This search runs through 13 crystals of space group C2/c one at a time, calculating the band gap with PBE in Quantum ESPRESSO, until one gives 2.683 eV within 0.200 eV. The crystal structures were relaxed beforehand with PBEsol. Candidates, with their mean atomic mass as already known:

| candidate | mean atomic mass (u) |
|---|---|
| MgZnSi2O6 | 24 |
| NaNiSe2 | 60 |
| Sb2Te3 | 125 |
| PbSeO4 | 58 |
| KVSe2 | 62 |
| MgGeO3 | 29 |
| Nb2O5 | 38 |
| Sr2ScTaO6 | 50 |
| PdSeO4 | 42 |
| TiSiGe | 50 |
| ScAuO3 | 58 |
| Cs3Bi2 | 163 |
| Zr3HfO8 | 48 |

The choice of the next candidate follows a trend from earlier results for crystals of space group C2/c: where the mean atomic mass is higher, the band gap is mostly smaller. Run 1: NaNiSe2, with a band gap of 0.000 eV. Too low. A crystal with a lower mean atomic mass is chosen, MgGeO3 (29 u), and gives 2.727 eV. This crystal is the one sought, and the search stops after two runs.